Calculations with SevenNet-l3i5 in SevenNet 0.13.0 are used to find, among 11 crystals that contain tungsten, a crystal whose formation energy equals −0.30 eV/atom to within 0.02 eV/atom. Only one candidate is calculated at a time. Values of mean nearest-neighbour distance from earlier calculations are given below for all candidates.

| candidate | mean nearest-neighbour distance (Å) |
|---|---|
| TaW3Si6Ge2 (C2/m) | 2.6493 |
| WSe3 (ReO3 type) | 2.4822 |
| Co2WSi (Heusler) | 2.5110 |
| WP (Pnma) | 2.4861 |
| Ta2VWP4 (P3m1) | 2.4673 |
| ZrAlWC (P-3m1) | 2.3482 |
| RuWMoB2 (Cmmm) | 2.1589 |
| Co3WSi4 (R3) | 2.3393 |
| W2Mo (C2/m) | 2.7443 |
| CrW3B8 (P3m1) | 1.9246 |
| V2W3C2N3 (Pm) | 2.1413 |

Among crystals that contain tungsten, earlier results indicate that the formation energy is mostly higher where the mean nearest-neighbour distance is larger. This trend was used in selecting candidates. A first calculation is performed for WSe3 and yields a formation energy of 0.43 eV/atom. A crystal with a smaller mean nearest-neighbour distance is required because the result lies above the target. CrW3B8, with a mean nearest-neighbour distance of 1.9246 Å, is calculated next and gives −0.37 eV/atom. This result is too low, so a crystal with a larger mean nearest-neighbour distance is taken next: RuWMoB2, with a mean nearest-neighbour distance of 2.1589 Å. It gives −0.31 eV/atom. This is within the tolerance of the target, −0.30 eV/atom, and this crystal is therefore identified as the one sought. The search ended after three runs.